This section determines, by PBE calculations in GPAW, the share of In replaced by Al that brings the lattice parameter a of In2BAs2P (I-4m2) to 3.916 Å with a tolerance of 0.008 Å. Calculations can be run only at the following settings: 0, 25, 50, 75 and 100 %.

A first calculation at 75 % returns 3.792 Å.

This is below the target, and a single run does not show which way to move, so a second run is made at 25 %. It gives 3.874 Å.

Continuing in the same direction, since the last step did not go far enough, a run at 0 % gives 3.918 Å.

This is within tolerance of the target, so the search ends here.